The density of 12 crystals of space group I4/mmm is computed candidate by candidate at the PBE level in VASP until a value of 12.77 g/cm³ within 0.40 g/cm³ is obtained.

The table below lists the previously known mean atomic mass of each candidate.

\begin{tabular}{lr}
\hline
candidate & mean atomic mass (u) \\
\hline
Co2PdPt & 104.8 \\
CaCdAg4I2N2 & 86.6 \\
Ge5Te4S & 90.6 \\
Y2BiO2 & 83.8 \\
YFe2B2 & 44.4 \\
MgTi2O4 & 26.3 \\
PrAg2Si2 & 82.6 \\
Ag2Pt & 136.9 \\
Ca2CrO4 & 28.0 \\
YMnBi2 & 140.5 \\
TaNbRu2 & 119.0 \\
Au2BC2 & 85.8 \\
\hline
\end{tabular}

Candidates are selected on the basis that, for crystals of space group I4/mmm, earlier results mostly link a higher mean atomic mass with a higher density. The first candidate, Ge5Te4S, yields a density of 5.79 g/cm³. The value falls short of the target, so a candidate with a higher mean atomic mass is chosen. For Ag2Pt (136.9 u), 13.49 g/cm³ is obtained. A lower mean atomic mass is sought next because the value is too high, and TaNbRu2, with a mean atomic mass of 119.0 u, gives 12.37 g/cm³. The target of 12.77 g/cm³ is thus met by this crystal, and no further candidates were examined.